For 9 crystals that contain niobium I look for a density of states near the Fermi level of 0.57 states/eV per atom, allowing 0.03 states/eV per atom. The density of states near the Fermi level is calculated in VASP 6.6.1 with r2SCAN+D3(BJ), one candidate after another. For each candidate, the table gives its mean nearest-neighbour distance from earlier calculations.

```json
[
  {"candidate": "NbAlTe2Se2 (P-6m2)", "mean nearest-neighbour distance (Å)": 2.684},
  {"candidate": "NbSnSe4 (C2/m)", "mean nearest-neighbour distance (Å)": 2.623},
  {"candidate": "NbBrN (Pmn2_1)", "mean nearest-neighbour distance (Å)": 2.130},
  {"candidate": "NbInTe2Se2 (P-6m2)", "mean nearest-neighbour distance (Å)": 2.777},
  {"candidate": "Nb2WS6 (P-6m2)", "mean nearest-neighbour distance (Å)": 2.446},
  {"candidate": "NbGaTe2Se2 (P-6m2)", "mean nearest-neighbour distance (Å)": 2.701},
  {"candidate": "NbSnS4 (P3m1)", "mean nearest-neighbour distance (Å)": 2.517},
  {"candidate": "NbPtS4 (P2/m)", "mean nearest-neighbour distance (Å)": 2.420},
  {"candidate": "NbTlTe2Se2 (P-6m2)", "mean nearest-neighbour distance (Å)": 2.816}
]
```

Earlier results for crystals that contain niobium show that those with a larger mean nearest-neighbour distance mostly have a higher density of states near the Fermi level, and I use this to guide the choice. NbBrN comes first and gives 0.42 states/eV per atom. Too low. I therefore pick NbPtS4, whose mean nearest-neighbour distance is larger at 2.420 Å, and obtain 0.57 states/eV per atom. So this is the crystal the search was meant to find.